### The band gap of AlGaIn2N4 (I-4) as a function of shear strain between [100] and [001]

For AlGaIn2N4 (I-4), which shear strain between [100] and [001] brings the band gap to 0.93 eV, give or take 0.01 eV? We find out by running PBE+D3(BJ) in CP2K 2026.2. In this set of calculations, runs are possible at 0, +1.5, +3 and +4.5 % and nowhere in between.

At +4.5 %, the first result is 0.82 eV. We started at the edge of the range and landed too low. From here the search can only go one way, so we try +3 %. This gives 0.88 eV. A straight line through the last two runs reaches the target at about +1.8 %. The nearest available setting is +1.5 %, and it gives 0.93 eV. That meets the target, so we stop after three runs.

All runs so far, listed in the order they were done:

```
strain (%)  band gap (eV)
4.5                  0.82
3                    0.88
1.5                  0.93
```